At what strain along [0001] under uniaxial stress does SrBi2O6 (P-31m) reach a band gap of 1.653 eV, within 0.010 eV? To find out, I run calculations with SCAN in GPAW. Structural relaxation was done beforehand with PBEsol. For reference, the settings that can be run are -3, -1.5, 0, +1.5 and +3 %. Values in between cannot be computed directly.

Starting at −3 %, the calculation gives 1.596 eV. The starting point was the extreme setting, and the value it produced was too low. Because no setting lies further out, the remaining candidates are all on one side. Running −1.5 % gives 1.658 eV. With this result inside the tolerance, the search is complete after two runs.